# A target formation energy among crystals of space group Fmm2 that contain nitrogen

For 8 crystals of space group Fmm2 that contain nitrogen, the formation energy is calculated with rev-vdW-DF2 in VASP, candidate by candidate, until one reaches -0.40 eV/atom within 0.03 eV/atom. The table below collects the volume per atom of all candidates, as obtained in earlier calculations.

| candidate | volume per atom (Å³) |
|---|---|
| B8AsN7 | 10.0 |
| B3Sb2N5 | 12.3 |
| In2B3N5 | 11.5 |
| BN | 8.9 |
| B8PN7 | 9.8 |
| Al2B3N5 | 10.4 |
| B8SbN7 | 10.5 |
| Sc2B3N5 | 10.4 |

Among crystals of space group Fmm2 that contain nitrogen, a larger volume per atom mostly goes with a higher formation energy, according to earlier results. This guides the choice of candidates.

The first run, for B8PN7, yields a formation energy of -0.93 eV/atom. With the value too low, In2B3N5 follows, with a larger volume per atom of 11.5 Å³. It yields -0.40 eV/atom. The value meets the target -0.40 eV/atom within the tolerance, so this crystal is the result of the search.